The question is at which pressure the volume per atom of InSb (zinc blende) reaches 33.8 Å³, within 0.2 Å³. Calculations with LDA in the unnamed plane-wave code answer it. The set of accessible settings is limited to -2, -1, 0, 0.9, 2.1, 4.5, 15, 22.5 and 30 GPa.

At 0 GPa, the first run gives 33.5 Å³.

The current value is too low. It is known that pressure lowers the volume per atom. The next setting is chosen on that basis. The run uses -1 GPa. It gives 34.3 Å³.

The settings -1 GPa and 0 GPa are neighbours in the range. The target of 33.8 Å³ lies between their results. Neither result is within the tolerance. The closer one is 0 GPa, with 33.5 Å³. A straight line between the two results reaches the target at about -0.37 GPa.